Matching a set band gap among crystals of four elements

The task is to find, among 14 crystals of four elements, one whose band gap is 6.296 eV within 0.200 eV. Calculations use HSE06 in the unnamed code, one crystal at a time. Candidates and their formation energy, known from earlier calculations:

| candidate | formation energy (eV/atom) |
|---|---|
| Ba2ZrTaO6 (Fm-3m) | −3.1728 |
| TiRu2MoN4 (P3m1) | −0.1020 |
| AlGa2Cu3O6 (C2/m) | −1.6788 |
| LiGaSeS (I2_12_12_1) | −1.0996 |
| ZnAl2SiAs4 (I-42m) | −0.4532 |
| YScAsTe (Cm) | −1.6181 |
| TiNb2GeC4 (P3m1) | 0.0622 |
| NiCuPdSn (Pmmm) | −0.3165 |
| Cu2HgSiTe4 (I-42m) | −0.2386 |
| GdY3Sc4O12 (Pm) | −3.7069 |
| Ga2Cu2TeS3 (C2) | −0.6205 |
| BaSrZn2O4 (Amm2) | −2.1079 |
| ZrTiV2O8 (P1) | −2.9507 |
| WMoSiGe3 (Amm2) | −0.1463 |

Among crystals of four elements, a higher formation energy has mostly gone with a smaller band gap in earlier results, and the choice follows this.

1. The search starts with Ga2Cu2TeS3, which gives 1.806 eV.
2. Below the target. A lower formation energy is tried with Ba2ZrTaO6 (−3.1728 eV/atom), which gives 0.000 eV.
3. For Ba2ZrTaO6, the result moved away from the target. Formation energy does not tell the whole story, so the search continues. To bring the value up, GdY3Sc4O12 follows, whose formation energy of −3.7069 eV/atom is lower. Result: 6.300 eV.

With this result the search is complete: this crystal meets 6.296 eV.